Using PET-OMat-S+D3(BJ) in UPET, we calculate the volume per atom of 11 crystals that contain germanium one by one until a value of 15.189 Å³, within 0.600 Å³, is found.

The known values of the mean atomic mass for all candidates are collected in the table below.

\begin{tabular}{lr}
\hline
candidate & mean atomic mass (u) \\
\hline
ZrGe5N8 (R-3m) & 40.5 \\
Mg2GeO4 (spinel) & 26.5 \\
GeSn2N4 (Pm) & 52.3 \\
SiGeP2 (Cm) & 40.7 \\
SiGe3O8 (P2/m) & 31.2 \\
MgGeSb2 (Pna2\_1) & 85.1 \\
Zn2SiGeP4 (Pc) & 44.4 \\
GeSeS (I2\_12\_12\_1) & 61.2 \\
MgGeAs2 (Pna2\_1) & 61.7 \\
Si3Ge3N8 (Imm2) & 29.6 \\
ZnGeO3 (R-3) & 37.2 \\
\hline
\end{tabular}

The search is guided by a trend seen in earlier results for crystals that contain germanium, namely that those with a higher mean atomic mass mostly also have a larger volume per atom. Starting with Mg2GeO4, we obtain a volume per atom of 10.157 Å³. This is too low, so the next candidate should have a higher mean atomic mass. We take ZnGeO3, with a mean atomic mass of 37.2 u, and obtain 10.125 Å³. With ZnGeO3 the value moves away from the target, which shows that the mean atomic mass is not the only factor. We carry on with the search. To raise the value, the next candidate is GeSn2N4, with a higher mean atomic mass, namely 52.3 u. Its result is 14.865 Å³. This crystal therefore meets the target of 15.189 Å³ within the tolerance, and the search ends after three runs.